Screening films with (010) faces that contain oxygen by ionisation energy

Among 14 films with (010) faces that contain oxygen, the target is an ionisation energy of 4.17 eV to within 0.10 eV. Calculations use PBEsol in Quantum ESPRESSO 7.5 and treat one candidate at a time.

For each candidate, the mean nearest-neighbour distance is known from earlier calculations:

```
candidate	crystal structure	film	mean nearest-neighbour distance (Å)
TaNbO5(010)	P2_1/m	5.7 Å	1.874
Cd2SnO4(010)	Pbam	10.0 Å	2.101
GeSnO4(010)	Cmmm	6.6 Å	1.924
Sr2CuO3(010)	Immm	7.8 Å	2.081
V2O5(010)	Pmmn	11.5 Å	1.688
TaVO5(010)	P2_1/m	5.6 Å	1.774
Bi2O3(010)	P2_1/c	4.0 Å	2.104
Ti2N2O(010)	Cmc2_1	6.0 Å	1.795
GaPN2O(010)	Cm	8.8 Å	1.636
V2CdO6(010)	C2/m	3.5 Å	1.750
TiGeO4(010)	Cmmm	9.6 Å	1.880
HfSnO4(010)	P2_1/m	6.9 Å	1.989
Mg4CdO5(010)	Immm	4.4 Å	2.126
LaYO3(010)	C2/m	7.6 Å	2.218
```

Earlier results for films with (010) faces that contain oxygen show that those with a larger mean nearest-neighbour distance mostly have a lower ionisation energy. This guides the choice of candidates.

1. The search begins with V2CdO6(010), which gives 7.65 eV.
2. Since the value is above the target, the next candidate has a larger mean nearest-neighbour distance: LaYO3(010) at 2.218 Å, giving 4.20 eV.

This crystal meets the target of 4.17 eV, and the search stops here.